Work function as a selection criterion within films that contain germanium

The aim is to find, among 10 films that contain germanium, a crystal whose work function is 6.20 eV to within 0.06 eV. The work function was computed with PBEsol in Quantum ESPRESSO 7.5, one candidate at a time.

The table below gives the mean nearest-neighbour distance for each candidate, as obtained in earlier calculations.

```
candidate      crystal structure                     film  mean nearest-neighbour distance (Å)
Si13Ge2(001)                   –  10 Å, Ge at the surface                                2.454
NiRuGe2(100)              Pmn2_1                    7.9 Å                                2.364
RuGe(110)              CsCl type                    6.4 Å                                2.544
TiSiGe(100)                 Fdd2                    4.9 Å                                2.349
Ni3Ge2(11-20)              P-6m2                    7.7 Å                                2.338
AlMoGe(001)                    –   8 Å, Al at the surface                                2.608
Ni2Ge(10-10)            P6_3/mmc                   13.8 Å                                2.348
Ni2SiGe(110)              Pmc2_1                    8.7 Å                                2.278
Hf2Ge(101)                I4/mcm                    6.1 Å                                2.727
RuGeO4(010)                 Cmmm                   12.7 Å                                1.885
```

Earlier results for films that contain germanium show that those with a larger mean nearest-neighbour distance mostly have a smaller work function. We use this to guide the choice of candidates.

For the first candidate, AlMoGe(001), the calculation yields a work function of 3.43 eV.

This is below the target, so we turned to RuGeO4(010), whose mean nearest-neighbour distance of 1.885 Å is smaller. Its result is 6.22 eV.

That matches the target of 6.20 eV, so this is the crystal sought, found after two runs.